In-plane stress of In5BiSb4 (Imm2) as a function of biaxial strain in the (001) plane

The question considered here is at which biaxial strain in the (001) plane the in-plane stress of In5BiSb4 (Imm2) reaches 0.596 GPa, to within 0.060 GPa. It is answered by calculations with PET-OMat-S in UPET. Only the settings -1.5, -0.75, +0.75 and +1.5 % are accessible to calculation.

At +0.75 %, the starting point, the result is 0.267 GPa. The value obtained so far is too low. Since more stretching needs more tensile stress, the next run is made at +1.5 %, which gives 0.579 GPa. The result is thus close enough to the target, and the search is complete after two runs.